We want to find the biaxial strain in the (001) plane that brings the volume per atom of AlP (zinc blende) to 20.05 Å³, give or take 0.04 Å³, using PBEsol in Quantum ESPRESSO. Runs can be done at -2, -1, 0, +1 and +2 %, but not at any setting in between or beyond.

We start at 0 % and get 20.43 Å³. The value we have is too high, and we know that stretching a crystal usually gives it more volume. That points us to -1 %. This run gives 20.23 Å³. A linear estimate from the last two runs points to about -1.9 %. We use -2 %, the nearest setting we can run, and obtain 20.02 Å³. That meets the target of 20.05 Å³. The search is complete after three runs.